Here the task is to find, among 10 crystals of four elements, a crystal whose density is 12.63 g/cm³, with a tolerance of 0.30 g/cm³. Each candidate is calculated separately with PBEsol, running VASP. What I have to start with is the mean atomic mass of each candidate, listed below.

| candidate | mean atomic mass (u) |
|---|---|
| Mg4TeSeS2 (P-4m2) | 46.0 |
| Ba3TiSn2O9 (P4/mmm) | 56.1 |
| Rb3KNa4Te4 (P-43m) | 74.8 |
| GaIn4As3P2 (R3m) | 81.6 |
| Ca2TiGeAs4 (I-4) | 62.5 |
| CaLi4MgSi2 (R3m) | 18.5 |
| Fe5Ni4AgPt2 (Pmm2) | 84.3 |
| LaCoPtSi2 (I-4m2) | 89.8 |
| Hf4NiPt3Ge4 (R3m) | 137.4 |
| Sr3HfSn2O9 (Cmmm) | 54.9 |

Earlier results tell me that, for crystals of four elements, the density mostly follows the mean atomic mass. This guides which candidate I try next.

Starting with Ba3TiSn2O9, I get 6.88 g/cm³. Since the value lies below the target, I choose a crystal with a higher mean atomic mass. This is LaCoPtSi2 (89.8 u), which gives 8.89 g/cm³. The value falls short, so I look for a higher mean atomic mass and pick Hf4NiPt3Ge4, at 137.4 u. Its result is 12.50 g/cm³. That meets the target 12.63 g/cm³ within the tolerance, so the search ends with this crystal.